### The density of MoGe2 (I4/mmm) as a function of biaxial strain in the (001) plane: locating a target value

Our question concerns MoGe2 (I4/mmm): which biaxial strain in the (001) plane yields a density of 8.968 g/cm³ within 0.010 g/cm³? We proceed by running PET-MAD-S 1.6 calculations in UPET 0.3.1. Since calculations could be done at -1, -0.5, 0, +0.5 and +1 % only, the question must be answered among these values.

The first run, at +0.5 %, gives 8.816 g/cm³.

With the value too low, the relevant fact is that stretching a crystal usually lowers its density. Accordingly the next run uses -0.5 %, giving 8.961 g/cm³.

This is within the tolerance, so the search ends here.